Finding a target mean nearest-neighbour distance among crystals that contain hafnium

We look for a crystal with a mean nearest-neighbour distance of 2.0973 Å, allowing 0.0200 Å, among 10 crystals that contain hafnium. One candidate at a time is calculated with SevenNet-0 in SevenNet. Before the search begins, the mean atomic mass is already available for every candidate, as shown below.

| candidate | mean atomic mass (u) |
|---|---|
| ZrHfS4 (Cmmm) | 66.3 |
| ZrHf2CN2 (P-3m1) | 81.4 |
| ZrHfAsC (P4/mmm) | 89.2 |
| BaNaHfBiO6 (F-43m) | 64.4 |
| SrHfAl2O6 (Imm2) | 41.6 |
| KHf2TiO6 (Amm2) | 54.0 |
| HfTiN2 (P-3m1) | 63.6 |
| HfAl4C4 (P-3m1) | 37.2 |
| Hf6TiC7 (R-3m) | 85.9 |
| Y2HfGeO7 (Cm) | 49.2 |

For crystals that contain hafnium, previous results suggest a simple guide: where the mean atomic mass is higher, the mean nearest-neighbour distance is mostly larger as well. The candidates are picked with this in mind.

1. The first candidate is HfAl4C4, with a mean nearest-neighbour distance of 2.0454 Å.
2. The result falls short, and the next choice is SrHfAl2O6, whose mean atomic mass of 41.6 u is higher. It yields 1.9641 Å.
3. The result for SrHfAl2O6 moved away from the target, against the rule of thumb, so the mean atomic mass is not all that counts. The search continues. Since the result lies below the target, we turn to a crystal with a higher mean atomic mass. This is KHf2TiO6, at 54.0 u, and it gives 2.0960 Å.

With this result the search is complete, and this is the crystal that was looked for.